Sought among 8 films with (010) faces: an electron affinity of 2.247 eV, within 0.100 eV. Candidates are calculated one at a time with LDA in SIESTA. Before these calculations, all structures were relaxed with HSE06.

Earlier calculations give the band gap of each candidate:

| candidate | crystal structure | film | band gap (eV) |
|---|---|---|---|
| SrN6(010) | Fddd | 5.7 Å | 3.9 |
| SnPb4TeSe4(010) | R3m | 4.3 Å | 1.3 |
| Al2BAs3(010) | Imm2 | 17.1 Å | 0.6 |
| Mg2CdSe3(010) | Cc | 19.0 Å | 2.0 |
| Ga2O3(010) | Pbcn | 7.5 Å | 0.9 |
| CaAl2O4(010) | P2_1/m | 5.7 Å | 4.0 |
| SrCa4O5(010) | C2/m | 3.4 Å | 3.0 |
| Li3AlGa2O6(010) | Cm | 4.6 Å | 2.3 |

Previous results for films with (010) faces mostly pair a larger band gap with a smaller electron affinity, and candidates are chosen accordingly.

Starting with CaAl2O4(010): electron affinity 1.690 eV. Since the target is undershot, the next candidate is SrN6(010), whose band gap is smaller at 3.9 eV, and it returns 2.203 eV. Match found after two runs: this crystal meets 2.247 eV within tolerance.